### Search for a target minimum optical phonon frequency among crystals of space group I-4m2

The aim is to find which of 13 crystals of space group I-4m2 has a minimum optical phonon frequency of 26.4 cm⁻¹, within 3.0 cm⁻¹. The minimum optical phonon frequency is calculated for one candidate at a time with PBE in GPAW 26.7.0.

The table below lists the bulk modulus of each candidate, taken from earlier calculations.

| candidate | bulk modulus (GPa) |
|---|---|
| Mg3Se2S | 49 |
| Al2GaAsP2 | 76 |
| Si3GeC2 | 147 |
| MgZn2Se2S | 56 |
| MgHg2Te3 | 34 |
| AlIn2As3 | 55 |
| Ti3Pt3SiGe2 | 156 |
| ScTaO4 | 168 |
| Be2HgTe2Se | 52 |
| Si2Ge3Sn | 63 |
| Al3BiSb2 | 46 |
| Ga3SbAs2 | 56 |
| AlIn2SbAs2 | 50 |

Earlier results for crystals of space group I-4m2 show that those with a higher bulk modulus mostly have a higher minimum optical phonon frequency. This was used to guide the choice.

The first calculation is for Ga3SbAs2 and gives 57.0 cm⁻¹.

Because the result is too high, MgHg2Te3 is calculated next, as its bulk modulus of 34 GPa is lower. It gives 21.6 cm⁻¹.

A straight line through the last two results puts the target at a bulk modulus of about 37 GPa. Of the candidates left, Al3BiSb2 comes nearest, with 46 GPa, and it gives 48.9 cm⁻¹.

Based on the results and the rule used to guide the search, the crystal sought should have a bulk modulus between 34 GPa and 46 GPa. None of the remaining candidates falls within these limits, so the search was stopped. The nearest value came from MgHg2Te3 (21.6 cm⁻¹).